**Matching a target band gap within crystals that contain chlorine**

Which of 12 crystals that contain chlorine has a band gap of 1.6 eV, within 0.1 eV? You calculate the band gap for one candidate at a time with rev-vdW-DF2 in Quantum ESPRESSO.

Previous calculations supply the formation energy of all candidates, listed below.

| candidate | structure | formation energy (eV/atom) |
|---|---|---|
| PdBrCl | R3m | -0.369 |
| HgCl | I4/mmm | -0.640 |
| CdPb2Cl6 | P3m1 | -1.238 |
| GeSnCl4 | C2/m | -1.022 |
| ScInPCl | P4mm | -0.873 |
| PdBrCl | R-3m | -0.367 |
| LiAgCl2 | P4/mmm | -1.232 |
| SnCl3 | P-31m | -0.993 |
| PCl2 | P-1 | -0.696 |
| Ga2PCl | R3m | -0.388 |
| BaSnCl4 | R-3m | -1.956 |
| CdSiCl6 | R3 | -1.179 |

Past results for crystals that contain chlorine guide the search. In these crystals a higher formation energy mostly means a smaller band gap.

First you compute HgCl and get 2.2 eV. To bring the value down, you take Ga2PCl, with a higher formation energy (-0.388 eV/atom), and obtain 1.6 eV. That matches the target of 1.6 eV, and the search ends after two runs.